Let us ask at what biaxial strain in the (0001) plane the in-plane stress of CsGeBr3 (R3m) equals 0.266 GPa, allowing a tolerance of 0.030 GPa. The answer comes from calculations with PBE, made in Quantum ESPRESSO. Calculations are available only at the following settings: -2, -1, +1 and +2 %.

The first run, at −1 %, gives −0.127 GPa.

The value so far is too low. Since more stretching needs more tensile stress, the next setting lies on the side that corrects this, and it is +2 %. It gives 0.264 GPa. This is close enough to the target, and no further run is needed.